Which of 11 crystals that contain tantalum had a transverse speed of sound of 2.46 km/s, to within 0.09 km/s, was determined by calculating one candidate at a time with PET-OMat-S+D3(BJ) in UPET 0.3.1. The mean nearest-neighbour distance of each candidate was known from earlier calculations and is listed in the table below.

```json
[
  {"candidate": "LuTaO4 (R-3m)", "mean nearest-neighbour distance (Å)": 2.10},
  {"candidate": "TaNbBi2 (C2)", "mean nearest-neighbour distance (Å)": 2.85},
  {"candidate": "TaNb2N3 (Cm)", "mean nearest-neighbour distance (Å)": 2.21},
  {"candidate": "TaFeSb (half-Heusler)", "mean nearest-neighbour distance (Å)": 2.55},
  {"candidate": "TaNb2Bi3 (Cm)", "mean nearest-neighbour distance (Å)": 2.85},
  {"candidate": "TaVO4 (R-3m)", "mean nearest-neighbour distance (Å)": 2.08},
  {"candidate": "TaNb2Sb3 (Cm)", "mean nearest-neighbour distance (Å)": 2.77},
  {"candidate": "Li2TaSbO6 (R3)", "mean nearest-neighbour distance (Å)": 1.97},
  {"candidate": "TaRuSb (half-Heusler)", "mean nearest-neighbour distance (Å)": 2.66},
  {"candidate": "Ta3VO10 (P1)", "mean nearest-neighbour distance (Å)": 1.86},
  {"candidate": "Ti2TaVO8 (Cm)", "mean nearest-neighbour distance (Å)": 1.88}
]
```

The choice of candidates followed earlier results for crystals that contain tantalum, in which a larger mean nearest-neighbour distance mostly came with a lower transverse speed of sound. TaVO4 was calculated first and gave 3.81 km/s. The result exceeded the target, and TaRuSb, whose mean nearest-neighbour distance was 2.66 Å, was chosen for its larger mean nearest-neighbour distance. It gave 2.25 km/s. Following a straight line through the two latest results, the target lay at a mean nearest-neighbour distance of about 2.58 Å. TaFeSb, at 2.55 Å, was the nearest of those left and gave 2.77 km/s. The search was stopped at this point. Judged by the results and by the rule behind the search, the crystal sought should have had a mean nearest-neighbour distance from 2.55 Å to 2.66 Å. None of the untried candidates lay within these bounds. The closest value recorded, 2.25 km/s, belonged to TaRuSb.